# Which of the crystals of space group P-43m has the wanted density

We search 14 crystals of space group P-43m for a density of 5.45 g/cm³, with a tolerance of 0.20 g/cm³. Candidates are calculated one by one using r2SCAN in VASP.

Below, the candidates are listed with their known mean atomic mass.

<table>
<tr><th>candidate</th><th>mean atomic mass (u)</th></tr>
<tr><td>Ga3BN4</td><td>35</td></tr>
<tr><td>Zn3CdTe4</td><td>102</td></tr>
<tr><td>NaLi7Se4</td><td>32</td></tr>
<tr><td>Zn3PbTe4</td><td>114</td></tr>
<tr><td>In4SbP3</td><td>84</td></tr>
<tr><td>Mg3Cd5Si4</td><td>62</td></tr>
<tr><td>Y4Pt4Ge3Sn</td><td>123</td></tr>
<tr><td>Na3LiCl4</td><td>27</td></tr>
<tr><td>Ca3ZnO4</td><td>31</td></tr>
<tr><td>Zr3Ge4Sn</td><td>85</td></tr>
<tr><td>GeSn7</td><td>113</td></tr>
<tr><td>Ga4AsP3</td><td>56</td></tr>
<tr><td>GaIn3N4</td><td>59</td></tr>
<tr><td>Ga4BiSb3</td><td>107</td></tr>
</table>

For crystals of space group P-43m, earlier results link a higher mean atomic mass to a higher density in most cases. The choice of candidates follows this rule. Starting with NaLi7Se4, we get 2.83 g/cm³. Since the value is below the target, the next choice is Zr3Ge4Sn, whose mean atomic mass is higher at 85 u. The result is 4.85 g/cm³. The last two results, joined by a straight line, point to a mean atomic mass near 101 u. Running Zn3CdTe4, whose mean atomic mass of 102 u is the nearest among those left, gives 5.64 g/cm³. The result matches the target of 5.45 g/cm³, so this is the crystal sought. The search ends after three runs.